# Finding the pressure at which Hg6AsP (P-6m2) reaches a target mean nearest-neighbour distance

Task: find the pressure that gave Hg6AsP (P-6m2) a mean nearest-neighbour distance of 2.956 Å, to within 0.001 Å. The calculations were done with PBE+D3(BJ) in Quantum ESPRESSO 7.5. Runs could be carried out only at 0, 0.5, 1 and 2 GPa, so the search was restricted to these settings.

The first run, at 0 GPa, gave 2.972 Å. Given a value that was too high, and given that pressure usually brings the atoms closer together, the search moved to 1 GPa. The calculation returned 2.964 Å.

The linear estimate from the last two runs was about 2.00 GPa. The closest setting available was 2 GPa, and it gave 2.956 Å. With the result inside the tolerance around the target of 2.956 Å, the search finished after three runs.